At which pressure does the density of Pt3Sn (Cu3Au type) come to 17.790 g/cm³, within 0.030 g/cm³? This is determined here with PBE calculations carried out in VASP 6.6.1. The calculations are possible at the settings 0, 2, 4, 6 and 8 GPa and at no others.

The first calculation, at 0 GPa, gives 17.461 g/cm³. So far the value is too low. Since pressure raises the density, the next setting should lie on the side that corrects this, and 4 GPa was chosen. It gave 17.798 g/cm³. This meets the target: at 4 GPa the result is 17.798 g/cm³, close enough to 17.790 g/cm³. The search took two runs. A closer estimate follows from interpolating between the runs, which gives about 3.91 GPa for exactly 17.790 g/cm³.